I search for the biaxial strain in the (0001) plane that gives Ti5C2N3 (R-3m) a volume per atom of 9.686 Å³, within 0.030 Å³. The runs use PBEsol in VASP 6.6.1. Keep in mind that the setup allows -2, -1, 0, +1 and +2 % and nothing else.

The first result, at +2 %, is 9.821 Å³. At this point the result is too high, and stretching a crystal usually gives it more volume. That points to 0 %, and the run there gives 9.545 Å³.

Going by a straight line through the last two points, the target lies at about +1.0 %. So I take +1 %, the nearest setting, which gives 9.683 Å³. That result is close enough to 9.686 Å³, and the search ends after three runs.